Determination of the share of S replaced by Te yielding a specified lattice parameter b for GaS (single layer)

Calculations with PBE in GPAW were used to find the share of S replaced by Te at which GaS (single layer) attains a lattice parameter b of 6.9127 Å, within 0.0400 Å. Runs are restricted to the settings 0, 25, 50, 75 and 100 %.

The calculation at 50 %, the first of the series, gave 6.6853 Å. As the value was too low and the direction of change was not yet known, a second run was made at 75 %. It gave 6.9317 Å. This lies within the tolerance, and the search was ended after two runs.